## Finding the pressure that gives Si4GeC5 (R3m) the wanted volume per atom

To find the pressure that brings the volume per atom of Si4GeC5 (R3m) to 11.78 Å³, within a tolerance of 0.01 Å³, a sequence of rev-vdW-DF2 calculations was run with Quantum ESPRESSO 7.5. Calculations are available only at 0, 0.5, 1 and 1.5 GPa, so the answer has to be drawn from these settings.

Starting at 0.5 GPa, one obtains 11.71 Å³.

The result so far was too low, and since pressure lowers the volume per atom, the next run used 0 GPa, which gave 11.78 Å³. This value is within the tolerance of the target, so no further runs were needed, and the search was complete after two runs.